# Which of the crystals of space group P4/mmm has the desired formation energy?

Out of 15 crystals of space group P4/mmm, we look for a crystal whose formation energy comes to -1.052 eV/atom, allowing 0.100 eV/atom. Its formation energy is computed candidate by candidate with r2SCAN in VASP 6.6.1.

Before the search begins, it helps to recall the mean nearest-neighbour distance of each candidate, which earlier calculations have already provided. These values are given in the following table.

| candidate | mean nearest-neighbour distance (Å) |
|---|---|
| SrHfAl2O6 | 1.9714 |
| Al2SbAs | 2.7519 |
| Al5GaN6 | 2.0114 |
| ScAl2InN4 | 2.1501 |
| GaPt6Sb | 2.7789 |
| Sn4Te3Se | 3.0945 |
| CdSnPb2S4 | 2.9081 |
| Al2TeS | 2.7765 |
| V3Cr5 | 2.4640 |
| K2ZrMoO6 | 2.1358 |
| K2TiWO6 | 2.0818 |
| SrMgS2 | 2.8512 |
| Ti2AlAuO6 | 2.0260 |
| Sr2TiRuO6 | 2.1140 |
| Ti2TaAlRu4 | 2.6619 |

Since earlier results for crystals of space group P4/mmm show that a larger mean nearest-neighbour distance mostly goes with a higher formation energy, the mean nearest-neighbour distance of each candidate serves as a guide in choosing which one to try.

For the first candidate, SrHfAl2O6, the formation energy is found to be -3.263 eV/atom. Because the last value is too low, the next candidate should have a larger mean nearest-neighbour distance. Al2SbAs, at 2.7519 Å, is chosen and yields -0.036 eV/atom. From the last two points, a straight line reaches the target at a mean nearest-neighbour distance of about 2.5062 Å. We therefore calculate V3Cr5, whose mean nearest-neighbour distance of 2.4640 Å is closest, and obtain 0.079 eV/atom. With V3Cr5, the value moved away from the target rather than toward it. This shows that the mean nearest-neighbour distance is not the only factor, and the search goes on. Being above the target, the result points toward a smaller mean nearest-neighbour distance, so we calculate K2TiWO6 (2.0818 Å) and find -2.606 eV/atom. That result is too low, so a crystal with a larger mean nearest-neighbour distance comes next: ScAl2InN4, whose mean nearest-neighbour distance is 2.1501 Å. It gives -1.032 eV/atom. This is within the tolerance around the target of -1.052 eV/atom, so the crystal sought has been found.